For WSe2 (P6_3/mmc), which pressure gives a minimum optical phonon frequency of 27.98 cm⁻¹, to within 0.70 cm⁻¹? Calculations with rev-vdW-DF2, run in Quantum ESPRESSO 7.5, will tell us. The runs are restricted to 0, 2, 4 and 6 GPa, and no other settings can be used.

We start at 0 GPa, which gives 22.27 cm⁻¹. At the extreme setting the value is too low. With no setting further out to try, the search has to continue on the opposite side, and 2 GPa is the next candidate. Its result is 28.43 cm⁻¹.

That is within the tolerance, so the search finishes after two runs. For exactly 27.98 cm⁻¹, interpolation between the runs gives about 1.85 GPa.